For CdTe (rock salt), the biaxial strain in the (110) plane is sought at which the strain normal to the plane equals 0.665 % to within 0.100 %. The calculations use r2SCAN in VASP. Only the settings -1.5, -0.75, +0.75 and +1.5 % are available for runs.

The search begins at -1.5 %, with a result of 1.427 %. As a crystal that is stretched in a plane usually gets thinner across it, and the present result is too high, the setting +0.75 % lies on the appropriate side. Its run gives -0.693 %. By a linear estimate from the last two runs, the target lies near -0.69 %. The closest available setting, -0.75 %, gives 0.718 %. The target is 0.665 %, and this result falls within the tolerance. The search ends after three runs.